**Candidates from crystals that contain arsenic for a required mean nearest-neighbour distance**

Candidates: 11 crystals that contain arsenic. Wanted: a mean nearest-neighbour distance of 2.441 Å, allowing 0.020 Å. Each is calculated in turn with PET-MAD-S 1.6 in UPET 0.3.1.

The table gives the mean atomic mass of every candidate, already known before the search.

```
candidate           mean atomic mass (u)
GaIn2AsP2 (P-3m1)                     73
Al5Ga3As8 (Cm)                        59
Al2In2SbAs5 (R3m)                     78
Mg2GeSnAs4 (I-4)                      67
Ga4As3F3 (C2)                         56
Al5InAs5P (Pm)                        55
AlGa2InBi2As2 (Pm)                   106
Al4Sb2AsP (Pm)                        57
AlInAsN (Pmm2)                        58
AlBSbAs (P1)                          59
RbAsF6 (R-3)                          34
```

Past results for crystals that contain arsenic: where the mean atomic mass is higher, the mean nearest-neighbour distance is mostly larger too. Choosing candidates on that basis.

Run 1: RbAsF6, with a mean nearest-neighbour distance of 1.895 Å. The value is too low, so the next pick has a higher mean atomic mass. Al2In2SbAs5, with 78 u, gives 2.566 Å. Too high, so next a crystal with a lower mean atomic mass: Mg2GeSnAs4 (mean atomic mass 67 u), which gives 2.512 Å. Linear estimate from the last two results: target near a mean atomic mass of 53 u. Closest remaining candidate is Al5InAs5P (55 u). Result: 2.446 Å. This is the crystal sought (target 2.441 Å). Search stopped after four runs.